**Selecting among crystals of three elements by minimum direct gap**

Which of 9 crystals of three elements reaches a minimum direct gap of 7.031 eV, within 0.200 eV? Candidates are calculated one after another with DD-PBE0 in VASP 6.6.1. Before the calculations, each structure was relaxed with HSE06+D3.

The candidates, with their known mean atomic mass:

```
candidate	mean atomic mass (u)
SeCO (R3m)	36
GaHgCl4 (P-1)	69
ScSiTe3 (P-31m)	91
TeCO (R3m)	52
ScSiSe3 (P-31m)	62
Bi2S2O (P4/nmm)	100
H4C8N (P-1)	9
ScSiS3 (P-31m)	34
CSO (R3m)	20
```

The choice is guided by earlier results for crystals of three elements: where the mean atomic mass is higher, the minimum direct gap is mostly smaller.

The first candidate is SeCO, with a minimum direct gap of 7.464 eV. The value is too high. ScSiSe3, whose mean atomic mass is higher at 62 u, gives 1.999 eV. To raise the value, TeCO (mean atomic mass 52 u, so lower) is tried: 5.571 eV. The results and the guiding rule place the required mean atomic mass between 36 u and 52 u, for a target of 7.031 eV. No remaining candidate has a mean atomic mass in that range, so the search ends here. The nearest value obtained was 7.464 eV, for SeCO.